A crystal with an electron affinity of 1.75 eV, within a tolerance of 0.09 eV, is sought among 12 films that contain lithium. Calculations are performed one crystal at a time, with r2SCAN+rVV10 in VASP 6.6.1. All structures were relaxed beforehand with PBEsol, and these geometries were kept for the present calculations.

Earlier calculations provide the band gap for every candidate, as shown below.

\begin{tabular}{lrrr}
\hline
candidate & crystal structure & film & band gap (eV) \\
\hline
LiHC2O2(010) & P-1 & 9.4 Å & 3.399 \\
Li2SnO3(100) & Cmc2\_1 & 15.1 Å & 2.749 \\
LiAgCl2(001) & – & 11 Å, Li at the surface & 2.570 \\
Li2Ga2S3O(11-20) & – & 8 Å, O at the surface & 2.709 \\
Li2Ga2SeS3(11-20) & – & 8 Å, Se at the surface & 2.400 \\
LiSbTe2(11-20) & P-3m1 & 8.5 Å & 0.694 \\
LiI(001) & – & 15 Å, Li at the surface & 5.055 \\
LiGaS2(11-20) & – & 8 Å, S at the surface & 2.568 \\
LiMgN(101) & P4\_2/mmc & 11.5 Å & 1.553 \\
LiBr(10-10) & wurtzite & 7.2 Å & 5.779 \\
Li2AlGaO4(010) & C2/m & 4.3 Å & 2.501 \\
Li2Ga2TeS3(11-20) & – & 8 Å, Te at the surface & 2.086 \\
\hline
\end{tabular}

For films that contain lithium, earlier results indicate that the electron affinity is mostly smaller where the band gap is larger. The candidates are chosen on this basis. LiHC2O2(010) was calculated first and yielded 3.23 eV. As the last result is too high, LiBr(10-10), with a larger band gap (5.779 eV), was calculated next and gave 1.71 eV. With this result inside the tolerance, the search among the crystals was concluded after two runs.